Screening crystals of two elements by effective hole mass

Using GLLB-SC in GPAW 26.7.0, we search 10 crystals of two elements for one with an effective hole mass of 1.547 mₑ, allowing a deviation of 0.060 mₑ. Candidates are calculated one at a time. Before these calculations, the structures had been relaxed with another method, HSE06. For each candidate we already have the band gap from previous calculations:

| candidate | structure | band gap (eV) |
|---|---|---|
| ZnTe | wurtzite | 1.9 |
| SiGe | P-6m2 | 0.8 |
| CaF2 | fluorite | 12.9 |
| BaSe | CsCl type | 3.0 |
| Nb2O5 | C2/m | 4.7 |
| CdP2 | Pna2_1 | 2.4 |
| Si3N4 | P31c | 7.6 |
| SnS2 | Fd-3m | 2.5 |
| TiO2 | I4_1/amd | 4.4 |
| CaO | rock salt | 7.3 |

Earlier results for crystals of two elements show that those with a larger band gap mostly have a larger effective hole mass. We use this to guide the choice of the next candidate.

1. A first calculation for SiGe gives 0.200 mₑ.
2. The value falls short of the target, so we go to a larger band gap. For Si3N4 (band gap 7.6 eV), the result is 1.507 mₑ.

That is close enough to 1.547 mₑ, and the search among the crystals is complete.